We seek the biaxial strain in the (110) plane at which the density of SiGe2 (I-4m2) reaches 4.34 g/cm³ within 0.01 g/cm³, using calculations with r2SCAN in VASP. The accessible settings are limited to -2, -1, 0, +1 and +2 %.

The first run, at 0 %, gives 4.41 g/cm³.

The value so far is too high. Since stretching a crystal usually lowers its density, the next setting is +2 %, which gives 4.30 g/cm³.

A straight line through the last two runs reaches the target at about +1.3 %. The nearest available setting, +1 %, gives 4.35 g/cm³.

This is within tolerance of the target, and the search ends.